Runs with r2SCAN in the unnamed plane-wave code were made to find the share of Be replaced by Mg at which BeTe (zinc blende) had a mean nearest-neighbour distance of 2.5164 Å, within 0.0200 Å. Runs were possible only at the following settings: 0, 25, 75 and 100 %.

A first calculation was made at 75 %. The result was 2.6116 Å. The value was above the target. Since one run gave no direction, a second run followed at 25 %, giving 2.5212 Å. With the result within the tolerance around the target of 2.5164 Å, the search was complete after two runs.